This entry records a search over biaxial strain in the (001) plane for In3AsN2 (Imm2). The target is an in-plane stress of 1.585 GPa, within 0.200 GPa, and each run is a PBEsol calculation in VASP. The available runs cover -2, -1, +1 and +2 % and nothing in between.

The first run, at -2 %, gives -2.196 GPa.

At this point the value was too low, and it is known that more stretching needs more tensile stress. Following that, I tried +1 %, which gave 0.995 GPa.

The linear estimate from the last two points is +1.6 %. I take +2 % as the nearest available setting. It gives 1.938 GPa.

This search has no successful setting. Between the neighbouring settings +1 % and +2 % the result passes the target of 1.585 GPa, but neither run lands within the tolerance. I record +2 %, at 1.938 GPa, as the closest. A straight line between the two results crosses the target at about +1.6 %.

All runs described above are listed below in the order I made them.

```
strain (%)  in-plane stress (GPa)
-2                         -2.196
1                           0.995
2                           1.938
```